The biaxial strain in the (001) plane at which BaSrTiPbO6 (Pmm2) reaches a given mean nearest-neighbour distance

This part of the data set asks at which biaxial strain in the (001) plane the mean nearest-neighbour distance of BaSrTiPbO6 (Pmm2) reaches 2.133 Å, within 0.001 Å. The answer comes from calculations with r2SCAN in VASP. Within this data set, results can only be looked up at 0, +0.8, +1.6 and +2.4 %.

The first setting tried is 0 %, and the result is 2.118 Å. At this point the value is too low. The search continues on the side given by the fact that stretching a crystal usually moves its atoms apart, which leads to +0.8 % and a result of 2.123 Å. The last two runs define a straight line that meets the target at about +2.40 %. The nearest setting available is +2.4 %, where the calculation gives 2.133 Å. The result is within the tolerance, so the search stops here.